I search for the biaxial strain in the (100) plane at which the strain normal to the plane of Ca4HfN4 (P-1) comes to -1.235 %, accepting a deviation of 0.200 %. Each run is a PET-OMat-S calculation in UPET. Runs are only possible at -2, -1, +1 and +2 %.

The first run, at -1 %, gives 0.858 %. The result is too high. I know that a crystal that is stretched in a plane usually gets thinner across it, so the next setting is +1 %. It gives -0.790 %. I draw a straight line through the last two results. It meets the target near +1.5 %, so I run at +2 %, the closest setting, and get -1.580 %. The results for +1 % and +2 % lie on either side of the target of -1.235 %, and there is no setting between them. Neither is within the tolerance. The closer one is +2 %, with -1.580 %. By linear interpolation the target corresponds to about +1.6 %.